Using PBEsol in GPAW, I searched for the share of In replaced by Al at which In2SbAs (P-4m2) has a density of 4.91 g/cm³, within 0.08 g/cm³. Settings other than 0, 25, 50, 75 and 100 % could not be run, so only those values are covered.

At 75 %, the first calculation comes out at 4.52 g/cm³. That is too low, and one run doesn't show which way to go, so the second run is at 25 %. It gives 5.35 g/cm³.

Drawing a straight line through the last two points puts the target near 52 %. At 50 %, the closest setting available, the result is 4.96 g/cm³. With that, the target is met within tolerance and no further runs are needed.

All runs in one place, in the order they were done:

| share replaced (%) | density (g/cm³) |
|---|---|
| 75 | 4.52 |
| 25 | 5.35 |
| 50 | 4.96 |